We look for the share of Pt replaced by Ni at which Pt2Si (P-62m) has a volume per atom of 12.81 Å³, within 0.20 Å³. The runs use PBEsol in VASP. The available settings are 0, 33.3, 50, 83.3 and 100 %. No other settings can be run.

The first run, at 83.3 %, gives 11.54 Å³. That is too low. We need a second point to see the trend and choose 100 %. The result is 10.66 Å³.

From the last two runs, a straight line hits the target at roughly 59 %. At 50 %, the closest setting, the result is 12.89 Å³. The result meets the tolerance. We stop here.